Searching crystals of space group Cm for a crystal with a target band gap

This search looks through 10 crystals of space group Cm for a band gap of 2.541 eV, within 0.100 eV. I ran HSE06 calculations in VASP 6.6.1 for one candidate after another. I took the structures from an earlier relaxation at the r2SCAN level. Below, each candidate is shown with its mean atomic mass, known in advance.

```
candidate    mean atomic mass (u)
TaNbAs4                     95.59
AlGa5As2N4                  48.46
Si5Ge7                      54.07
GaIn5As3P3                  80.13
HfSi2SnO8                   40.11
TaNbN2                      75.47
Ga2InP3                     57.86
Cu2HgGeSeS3                 71.93
Sc3AlIn2N6                  39.63
Ge2Bi2Te4S                 122.85
```

Earlier results for crystals of space group Cm link the two properties: a higher mean atomic mass mostly means a smaller band gap. I pick the candidate accordingly.

My first calculation was for Ge2Bi2Te4S. It gave 0.746 eV.

The result is below the target. Next came TaNbAs4, with a lower mean atomic mass of 95.59 u, which gave 0.000 eV.

Contrary to the rule of thumb, TaNbAs4 lies further from the target. The mean atomic mass is evidently not all that counts, and I went on with further candidates. To bring the value up, I picked AlGa5As2N4, with a lower mean atomic mass (48.46 u), and got 0.000 eV.

Since the value falls short of the target, I took Sc3AlIn2N6, whose mean atomic mass is lower at 39.63 u. The result was 2.520 eV.

This crystal is the one I was looking for.